Here is the search for an elastic constant C33 of 124.2 GPa, within 4.0 GPa, among 9 crystals of space group R3. Each candidate was calculated in turn with PET-OMAD-S in UPET 0.3.1.

From calculations done before, the volume per atom of each candidate is as follows:

| candidate | volume per atom (Å³) |
|---|---|
| Li2TiMoO6 | 9.95 |
| Al5InAsP5 | 21.59 |
| CuAuSn2 | 20.44 |
| Mg2Ge2N3Cl3 | 15.07 |
| Na2TiMoO6 | 11.29 |
| Zr3Sn3N8 | 15.34 |
| Ni4Si3Ge | 11.55 |
| Zn2Ge2N3Cl3 | 14.42 |
| Co3PtSi4 | 11.44 |

Earlier results for crystals of space group R3 show that those with a larger volume per atom mostly have a lower elastic constant C33, so I used that to guide the choice.

First up was Ni4Si3Ge, with a result of 211.8 GPa. With the result too high, Mg2Ge2N3Cl3 came next because of its larger volume per atom (15.07 Å³). It gave 82.6 GPa. The last two results, joined by a straight line, point to a volume per atom of about 13.94 Å³. Among those left, Zn2Ge2N3Cl3 is closest with 14.42 Å³. Its result was 153.9 GPa. The search has come to an end without a match. Going by the results so far and the rule that guided the search, the crystal we want should have a volume per atom between 14.42 Å³ and 15.07 Å³, but none of the untried candidates falls in that range. The closest I got was Zn2Ge2N3Cl3, at 153.9 GPa.